Calculations with PET-OMat-S+D3(BJ) in UPET, made for one candidate at a time, are to find which of 11 crystals of space group P-43m has a mean nearest-neighbour distance of 2.612 Å, within 0.010 Å. Below, each candidate is listed with its mean atomic mass, which is already known.

```json
[
  {"candidate": "Zn3CdTe4", "mean atomic mass (u)": 102},
  {"candidate": "Mg3BeTe4", "mean atomic mass (u)": 74},
  {"candidate": "Ga3InSb4", "mean atomic mass (u)": 101},
  {"candidate": "BeCd3Se4", "mean atomic mass (u)": 83},
  {"candidate": "Mg3HgTe4", "mean atomic mass (u)": 98},
  {"candidate": "In4AsP3", "mean atomic mass (u)": 78},
  {"candidate": "GaIn3As4", "mean atomic mass (u)": 89},
  {"candidate": "Cd4Te3Se", "mean atomic mass (u)": 114},
  {"candidate": "In4SbP3", "mean atomic mass (u)": 84},
  {"candidate": "Be4Se3S", "mean atomic mass (u)": 38},
  {"candidate": "Hg4TeS3", "mean atomic mass (u)": 128}
]
```

Since earlier results for crystals of space group P-43m mostly pair a higher mean atomic mass with a larger mean nearest-neighbour distance, the candidates are chosen accordingly.

1. The search starts with Zn3CdTe4, which gives 2.667 Å.
2. The value exceeds the target, so the search moves to a lower mean atomic mass, taking Mg3HgTe4 (98 u). Its result is 2.783 Å.
3. With Mg3HgTe4, the value moved away from the target instead of toward it. Evidently the mean atomic mass is not the only factor, and the search goes on. To bring the value down, a crystal with a lower mean atomic mass is needed. Mg3BeTe4, with 74 u, gives 2.581 Å.
4. By a linear estimate, a mean atomic mass of about 78 u should meet the target. Among the remaining crystals, In4AsP3 lies nearest with 78 u. Its result is 2.568 Å.
5. Against the rule of thumb, In4AsP3 moved the value away from the target. The mean atomic mass alone does not decide the result, and the search continues. To raise the value, a crystal with a higher mean atomic mass is needed. In4SbP3, with 84 u, gives 2.604 Å.

With this result the search is complete after five runs, and this crystal is the one sought.